What biaxial strain in the (001) plane gives SrTiO3 (cubic perovskite) the minimum direct gap we want?

At which biaxial strain in the (001) plane does the minimum direct gap of SrTiO3 (cubic perovskite) reach 3.647 eV, give or take 0.010 eV? Calculations with G0W0@PBE in ABINIT can answer that. The atomic positions and cell shapes come from an earlier relaxation with PBEsol. The possible settings are 0, +1, +2 and +3 %. Runs at other values are not an option.

At +2 %, the first calculation comes out at 3.541 eV. That lies below the target. To see which way to go, a second run is made at +1 %, and it gives 3.608 eV. The last two runs, joined by a straight line, reach the target at roughly +0.4 %. So the next run is at 0 %, the nearest setting available, giving 3.673 eV. The target of 3.647 eV turns out to lie in a gap between two neighbouring settings, 0 % and +1 %. Neither result is within the tolerance, so no setting qualifies. The closer one is 0 %, with 3.673 eV, and a straight-line estimate between them places the target at about +0.4 %.